The target is a volume per atom of 10.291 Å³ for MgGa2SiO6 (P-6m2), within 0.020 Å³. To find the pressure that gives it, runs with PBE in SIESTA were made. For this search, the permitted settings are 0, 1.5, 3 and 4.5 GPa and no others.

With the first setting, 0 GPa, the value is 10.525 Å³. It is known that pressure lowers the volume per atom. As the current value is too high, the next setting is 3 GPa, and it gives 10.297 Å³. With this, the search is complete after two runs.